Using DD-RSH-CAM in VASP 6.6.1, we search for the pressure that brings the band gap of PbO (Pbcm) to 3.25 eV, accepting any result within 0.02 eV. Before these calculations, the structures had already been relaxed with r2SCAN+rVV10. Only the settings 0, 1, 2, 3 and 4 GPa are available for runs.

The search begins at 3 GPa, with a result of 2.99 eV.

This is too low. A single run says nothing about which way the value moves, so we tried 2 GPa as well and got 3.08 eV.

The last two runs define a straight line that crosses the target at about 0.1 GPa. At 0 GPa, the closest setting we can use, the result is 3.26 eV.

That meets the target of 3.25 eV within the tolerance, which ends the search after three runs.